A search for a set volume per atom across crystals that contain tantalum

Goal: pick, from 9 crystals that contain tantalum, a crystal with a volume per atom of 17.029 Å³ within 0.200 Å³. The volume per atom comes from PBEsol runs in VASP, one candidate at a time.

The following table gives the mean atomic mass of every candidate.

```
candidate         mean atomic mass (u)
Ta4Co7Cu (C2/m)                    100
Ta2VC3 (C2/m)                       75
SrCaTa2O6 (Amm2)                    59
TaAu2 (I4/mmm)                     192
TaIr2W (P4/mmm)                    187
TaW2Mo3N6 (P3m1)                    77
TiTa4VC4 (C2/m)                     87
TaNbW2 (P4/mmm)                    160
ZrTaSiGe (Pmm2)                     93
```

Among crystals that contain tantalum, those with a higher mean atomic mass mostly have a larger volume per atom, according to earlier results. We use this to choose the next candidate.

The search begins with TiTa4VC4. Its volume per atom comes out at 11.924 Å³. The value undershoots, so we select TaIr2W, whose mean atomic mass of 187 u is higher. This gives 15.174 Å³. Too low. The next choice is TaAu2, with a higher mean atomic mass of 192 u, and it returns 16.957 Å³. That value meets the target, which identifies this crystal and ends the search.